## Finding the strain along the line at right angles to a shortest lattice vector under uniaxial stress that gives GeS2 (single layer) a wanted minimum direct gap

For GeS2 (single layer), we look for the strain along the line at right angles to a shortest lattice vector under uniaxial stress that brings the minimum direct gap to 1.650 eV, within 0.004 eV. Each setting is calculated with PBEsol, using GPAW 26.7.0. Possible runs are restricted to the settings -1.5, 0, +1.5 and +3 %.

We start at 0 % and obtain 1.640 eV. The value is below the target. With a single point the direction is not yet known, so we try +1.5 % next and get 1.571 eV. That moved away from the target. Going the other way, to -1.5 %, gives 1.651 eV. That is close enough to the target 1.650 eV, and the search ends after three runs. If the runs are interpolated, the value 1.650 eV is reached at roughly -1.36 %.